### Finding the biaxial strain in the (001) plane that gives Hf2NiPtSi4 (Pm) a target mean nearest-neighbour distance

For Hf2NiPtSi4 (Pm), the biaxial strain in the (001) plane is sought at which the mean nearest-neighbour distance comes to 2.502 Å (within 0.001 Å). Calculations with PBEsol in SIESTA were used for this. The available settings are limited to -1.5, -0.75, 0, +0.75 and +1.5 %.

Starting at 0 %, the result is 2.505 Å. The value so far is too high. Since stretching a crystal usually moves its atoms apart, the next run uses -0.75 %, which gives 2.502 Å. That lies within the tolerance, and no further runs were needed.